## Selecting from crystals of space group I4/m that contain oxygen by band gap

Which of 11 crystals of space group I4/m that contain oxygen has a band gap of 0.58 eV, within 0.09 eV? We answer this by calculating the band gap with PBE in CP2K 2026.2, one candidate after the other. We start from the volume per atom of the candidates, taken from earlier calculations and collected in the table below.

\begin{tabular}{lr}
\hline
candidate & volume per atom (Å³) \\
\hline
Sr2NbBiO6 & 15.4 \\
Sr2TiIrO6 & 12.4 \\
Sr2TiRuO6 & 12.4 \\
Ca2SnPbO6 & 14.1 \\
Ca2LaTaO6 & 14.8 \\
Sr2VBiO6 & 14.4 \\
ZrSnPb2O6 & 14.4 \\
HfSnPb2O6 & 14.2 \\
Na4IrO4 & 13.6 \\
TiSnPb2O6 & 13.4 \\
Sr2ZrPbO6 & 15.0 \\
\hline
\end{tabular}

For crystals of space group I4/m that contain oxygen, earlier results suggest that the band gap is mostly larger when the volume per atom is larger. The choice of candidates follows this trend.

For the first candidate, Sr2ZrPbO6, the calculation gives 1.96 eV. Since the value is too high, we pick Na4IrO4, whose volume per atom is smaller at 13.6 Å³. The calculation gives 0.00 eV. From a straight line through the last two points, the target should lie near a volume per atom of 14.0 Å³. Among the remaining candidates, Ca2SnPbO6 (14.1 Å³) is closest, and it yields 0.60 eV. Since this matches 0.58 eV within the tolerance, the search ends with this crystal.